**Determination of the thickness of a film with (11-20) faces at which KBrO3 (R3m) attains a specified ionisation energy**

A value of the thickness of a film with (11-20) faces is sought for which KBrO3 (R3m) has an ionisation energy of 6.90 eV, within 0.01 eV. The ionisation energy is calculated with r2SCAN using the unnamed code. No settings other than 5.9, 8.9, 11.8 and 14.8 Å are available for runs.

A first calculation is made at 14.8 Å, with the result 6.69 eV. The first run was made at an extreme of the available settings, and the value obtained was too low. Only the settings on one side therefore remain, and 8.9 Å is taken next. It gives 6.83 eV. The direction is correct, but a larger step is needed. At 5.9 Å, a value of 6.90 eV is found. The target of 6.90 eV is thus reached within the tolerance, and the search ends here.